# Choice of biaxial strain in the (001) plane for a target density in SnO2 (rutile)

Task: find the biaxial strain in the (001) plane that brings the density of SnO2 (rutile) to 6.70 g/cm³ (tolerance 0.01 g/cm³). Method: PBE, program: the unnamed code. The set of settings for which results can be obtained is limited to -1.6, -0.8, 0, +0.8 and +1.6 %.

A first calculation at 0 % returns 6.63 g/cm³.

The current result is too low. It is known that stretching a crystal usually lowers its density. The search therefore moves to -1.6 %, which yields 6.77 g/cm³.

Fitting a straight line to the last two runs gives roughly -0.80 %. The closest setting is -0.8 %, where the value is 6.70 g/cm³.

The deviation from the target 6.70 g/cm³ is within the tolerance. The search ends here.